Target for this series: an in-plane stress of -6.05 GPa for SiO2 (rutile), within 1.00 GPa, by adjusting the biaxial strain in the (100) plane. Calculations are done with PBEsol in VASP 6.6.1. It should be recorded that runs were possible at -2, -1, +1 and +2 % and at no other settings.

Starting at -2 %, the calculation yielded -11.73 GPa.

The present result is too low, and because more stretching needs more tensile stress, the appropriate side of the range is clear. The next run, at -1 %, returned -5.89 GPa.

The target is thus met within the tolerance, and the search concludes.

Exactly -6.05 GPa would correspond to approximately -1.03 %, by interpolation between the runs.